Using LDA in VASP 6.6.1, I searched for the thickness of a film with (11-20) faces at which Al2GaAs3 (P3m1) has an ionisation energy of 5.43 eV, within 0.02 eV. All calculations start from structures that I relaxed earlier with r2SCAN. Calculations are possible at 4, 6, 8 and 10.1 Å only, and at no other setting.

A first calculation at 6 Å gives 5.48 eV. Too high, but from one run alone I could not tell which way to move. A second run at 4 Å gives 5.72 eV. The step took the result away from the target, so I tried 8 Å instead, which gives 5.43 eV. The result meets the target of 5.43 eV within the tolerance, so the search ends after three runs.

All runs are collected in the following table in the order in which they were carried out.

| thickness (Å) | ionisation energy (eV) |
|---|---|
| 6 | 5.48 |
| 4 | 5.72 |
| 8 | 5.43 |